The task is to find, among 13 crystals that contain gallium, a crystal with a mean nearest-neighbour distance of 2.06 Å to within 0.03 Å. Each candidate is calculated in turn with PBE in VASP. Each candidate's mean atomic mass, already known, appears in the table below.

```
candidate            structure  mean atomic mass (u)
GaAlN2                      Cm                  31.2
Al3GaInAs3P2                Cm                  55.2
Ga4PN3                   P-43m                  44.0
ZnGaFe6                   P2/m                  58.8
La2Ga4FeNi                Amm2                  83.9
MnGaNiSn                 F-43m                  75.5
Al4GaIn2P7                Imm2                  44.6
Al2Ga2SbAs2P                P2                  62.0
AlGaO3        cubic perovskite                  28.9
Ta12Ga3Ge                 Fm-3                 153.3
Ga3InSb2As2               Amm2                  89.7
GaInSbN3                  I4mm                  58.1
Nb2AlGa5                  Cmmm                  70.2
```

The choice of candidates was guided by earlier results for crystals that contain gallium, in which a higher mean atomic mass mostly came with a larger mean nearest-neighbour distance. Starting with AlGaO3, the calculated mean nearest-neighbour distance is 1.99 Å. This is too low, so a crystal with a higher mean atomic mass comes next: GaAlN2, whose mean atomic mass is 31.2 u. It gives 1.92 Å. Against the rule of thumb, the step to GaAlN2 moved the result away from the target. The mean atomic mass is therefore not all that matters, and we carry on. To raise the result, we choose a crystal with a higher mean atomic mass, Ga4PN3 at 44.0 u, which gives 2.06 Å. That places it within the tolerance, and the search concludes after three runs.